At which biaxial strain in the (001) plane does the mean nearest-neighbour distance of ZrHfTa2Si4 (Pmm2) reach 2.725 Å, within 0.002 Å? We answer this with rev-vdW-DF2 calculations in CP2K 2026.2. Runs can be performed at -2, -1, 0, +1 and +2 %, but not at any intermediate setting.

The first calculation, at +2 %, yields 2.750 Å.

The result so far is too high. Since stretching a crystal usually moves its atoms apart, we move to 0 %, which gives 2.725 Å.

This matches the target of 2.725 Å within the tolerance, so the search ends.